Adjusting the biaxial strain in the (001) plane to obtain a chosen minimum direct gap for ScGa3O6 (Cm)

This study searches for the biaxial strain in the (001) plane that brings the minimum direct gap of ScGa3O6 (Cm) to 2.874 eV, to within 0.010 eV, using TPSS calculations in VASP. Structural relaxation was carried out in advance with r2SCAN, and the values were calculated for those structures. Only the settings 0, +1, +2 and +3 % were available for the runs.

Starting from 0 %, the first result is 2.938 eV.

The opening run sat at one end of the available settings, and the value it produced was too high. The remaining candidates all lie on one side, so +1 % comes next. Its result is 2.876 eV.

The value is close enough to the target, and the search ends after two runs.